The aim is to find the share of Bi replaced by Sb that gives MgBi2O6 (P4_2/mnm) a lattice parameter c of 9.709 Å, to within 0.030 Å. Runs with SevenNet-l3i5 in SevenNet settle the question. Runs are available only at the following settings: 0, 25, 50, 75 and 100 %.

At 100 %, the starting point, the result is 9.393 Å. A first run at the edge of the range gave too low a value. There is nothing further out to try, so the search moves inward to 50 %, which yields 9.653 Å. The direction was right, but the step was too small. At 0 %, further along, the result is 9.910 Å. The results at 0 % and 50 % bracket the target. A run at 25 %, in between, gives 9.792 Å. No setting meets the tolerance. The target of 9.709 Å lies between the results for 25 % and 50 %, but neither is close enough. The closest is 50 %, with 9.653 Å. A straight line between the two results reaches 9.709 Å at about 40 %.